Adjusting pressure to reach a target volume per atom for Si7Ge4C3 (Imm2)

I want the pressure that brings the volume per atom of Si7Ge4C3 (Imm2) to 15.7 Å³, within 0.1 Å³, and I find it through PBEsol calculations in VASP. The available settings are 0, 2.5, 5 and 10 GPa. I cannot run the calculation at any other value.

I start at 10 GPa, which gives 14.7 Å³. At this point the result was too low. It is known that pressure lowers the volume per atom, so the next run used 2.5 GPa and gave 15.5 Å³.

A linear estimate from the last two runs puts the target near 0.6 GPa, so I run at 0 GPa, the closest setting available. It gives 15.8 Å³. This meets the target: 0 GPa gives 15.8 Å³. I needed three runs.